**Finding the strain along [111] under uniaxial stress that gives AlP (zinc blende) the wanted minimum direct gap**

The question addressed here is at which strain along [111] under uniaxial stress the minimum direct gap of AlP (zinc blende) reaches 2.684 eV, within 0.020 eV, and calculations with FLEUR at the PBEsol level are used to answer it. Before these calculations, all structures were relaxed using r2SCAN. Only the settings 0, +1.2, +2.4 and +3.6 % are accessible to the calculations, which restricts the comparison to these points.

The opening run is made at 0 % and returns 3.109 eV. A value that is too high at the very end of the range leaves only the settings on one side to be tried, and the search accordingly moved to +2.4 %, where the result was 2.848 eV. A straight line through the last two runs reaches the target at about +3.9 %, and the nearest available setting, +3.6 %, gives 2.675 eV. Since this meets the target of 2.684 eV within the tolerance, the search ended here, having required three runs in all.